Among 12 crystals that contain iron, one is sought whose formation energy equals -0.359 eV/atom within 0.020 eV/atom. The candidates are calculated one after the other with SevenNet-0 in SevenNet.

For each candidate, the already known mean atomic mass is listed below.

```
candidate             structure  mean atomic mass (u)
Fe2B                     I4/mcm                 40.83
ScFeS3         cubic perovskite                 39.40
SrMgFeH6                  F-43m                 19.31
Ti4V4Mn4Fe3Co              I4mm                 52.59
FeCu2SnS4                 I-42m                 53.74
InFeCo2                 Heusler                 72.13
VFeCoNi                    Pmmm                 56.10
FeAuSe2                     R3m                102.69
Fe2S3                      R-3c                 41.57
Mn3Fe2Ni5                P4/mmm                 57.00
Fe3As                     Pm-3n                 60.61
FeCoB2                   Pmn2_1                 34.10
```

Earlier results for crystals that contain iron show that those with a higher mean atomic mass mostly have a higher formation energy. This guides the choice of candidates.

For InFeCo2, the first candidate, the calculation gives 0.044 eV/atom. As the value exceeds the target, the next candidate should have a lower mean atomic mass. This is FeCoB2, at 34.10 u, which gives -0.411 eV/atom. The last two results suggest, by a linear estimate, a mean atomic mass of about 38.45 u. ScFeS3 is closest among those left, at 39.40 u. It yields -0.671 eV/atom. For ScFeS3, the result moved in the wrong direction, which shows that the mean atomic mass is not the sole guide. The search is continued. To raise the result, the search moves to a higher mean atomic mass: Fe3As, with 60.61 u, gives -0.103 eV/atom. A straight line through the last two results puts the target at a mean atomic mass of about 51.05 u. Of the crystals left, Ti4V4Mn4Fe3Co comes nearest, with 52.59 u. It gives -0.340 eV/atom. As this agrees with the target value of -0.359 eV/atom within the tolerance, this crystal is the one sought.